The question here is at which pressure the elastic constant C12 of CdTe (zinc blende) reaches 55 GPa, within 1 GPa. I answered it with PBEsol calculations in VASP. I could run the calculations only at the following settings: 0, 1, 2, 3 and 4 GPa.

At 0 GPa, the first calculation yielded 36 GPa. At the extreme setting used first, the result came out too low. This left settings on one side only, and the following run, at 2 GPa, gave 46 GPa. From a straight line through the previous two runs, I estimated about 3.8 GPa. The nearest setting available was 4 GPa, where the value came out as 55 GPa. This falls within the tolerance, and the search was complete.